This search targets a transverse speed of sound of 4.236 km/s (within 0.100 km/s) among 13 crystals of three elements. I calculate candidates one by one with PET-OMAD-S in UPET. Earlier calculations give the mean nearest-neighbour distance for each candidate, as summarised below.

| candidate | mean nearest-neighbour distance (Å) |
|---|---|
| TaMo3N4 (P2/m) | 2.174 |
| In7BAs8 (Pmm2) | 2.493 |
| Si2SnN4 (P2_1/m) | 1.774 |
| Ga3NiRu2 (P-3m1) | 2.531 |
| Mg2HfB6 (R-3m) | 2.010 |
| Pd4Si3Ge (Pm) | 2.446 |
| ZrTiN2 (R-3m) | 2.167 |
| TiPdSi2 (Pmc2_1) | 2.447 |
| Zr2HfN3 (C2/m) | 2.245 |
| NbReSi4 (C2/m) | 2.616 |
| TiGaN2 (P4/mmm) | 2.093 |
| ZrTiSi2 (P-6m2) | 2.533 |
| K2SeBr6 (Fm-3m) | 2.807 |

Earlier results for crystals of three elements show that those with a larger mean nearest-neighbour distance mostly have a lower transverse speed of sound. I use this trend to guide the choice of the next candidate.

The first candidate is TiPdSi2, for which I obtain 2.758 km/s.

Too low. A crystal with a smaller mean nearest-neighbour distance comes next, namely TiGaN2 at 2.093 Å, which gives 4.962 km/s.

Drawing a straight line through the two most recent results, I place the target at a mean nearest-neighbour distance of about 2.210 Å. Among those left, Zr2HfN3 (2.245 Å) lies nearest and gives 3.821 km/s.

The last two results, joined by a straight line, place the target at a mean nearest-neighbour distance of roughly 2.190 Å. I take TaMo3N4, whose mean nearest-neighbour distance of 2.174 Å is closest, and obtain 4.310 km/s.

I therefore take this crystal as the one I was looking for, since its result meets the target within the tolerance. In total I made four runs.